Calculations with PET-OMat-S in UPET 0.3.1 were used to determine the strain along [0001] under uniaxial stress at which the mean nearest-neighbour distance of GaInAsP (R3m) reaches 2.5172 Å, within 0.0010 Å. No settings other than -0.75, 0, +0.75 and +1.5 % were considered in the calculations.

The search is started at +1.5 %, where 2.5228 Å is obtained. The next run used +0.75 %, which gave 2.5170 Å. This setting was chosen on the side indicated by physics, since stretching a crystal usually moves its atoms apart and the preceding value was too high. The deviation from the target is within the tolerance. The search was therefore closed.